**Tuning the lattice parameter a of In2PI (P3m1) by pressure**

The task is to find the pressure at which In2PI (P3m1) has a lattice parameter a of 3.976 Å, to within 0.007 Å. The calculations use PBE+D3(BJ) in VASP 6.6.1. The choice of settings is limited to 0, 1.5, 3, 4.5 and 6 GPa.

At 0 GPa, the first calculation yields 4.091 Å. The value so far is too high. Since pressure usually shortens the lattice parameters, the next run uses 3 GPa. It gives 4.006 Å. A straight line through the last two points hits the target at about 4.1 GPa. At 4.5 GPa, the closest available, we obtain 3.973 Å. This falls within the tolerance. The search is complete after three runs.